We search for the biaxial strain in the (0001) plane that brings the minimum direct gap of AlGa5As6 (P3m1) to 0.45 eV within 0.02 eV, using LDA+SOC in GPAW 26.7.0. The structures are relaxed with PBEsol first and then used as they are. We can run calculations only at -2.4, -1.2, 0 and +1.2 %.

The search begins at 0 %, which gives 0.36 eV. That is too low, and one run does not show which way to go, so the second run uses -2.4 %. It gives 0.50 eV.

A straight line through the last two runs reaches the target at about -1.5 %. The nearest available setting is -1.2 %, which gives 0.45 eV. That result meets the tolerance, and the search ends after three runs.